# Finding the biaxial strain in the (110) plane that sets the band gap of InP (zinc blende)

Calculations with GLLB-SC in GPAW 26.7.0 are used to locate the biaxial strain in the (110) plane at which the band gap of InP (zinc blende) equals 0.97 eV to within 0.03 eV. All calculations used structures relaxed beforehand with PBE. Runs are available only at -1.2, 0, +1.2 and +2.4 %.

At 0 %, the starting point, the result is 1.21 eV. The result is above the target. To learn the direction, a run at +2.4 % follows, which gives 0.74 eV.

The last two results, joined by a straight line, point to about +1.2 %. We run the nearest available setting, +1.2 %, and obtain 0.98 eV. The result matches the target of 0.97 eV within the tolerance, so the search stops after three runs.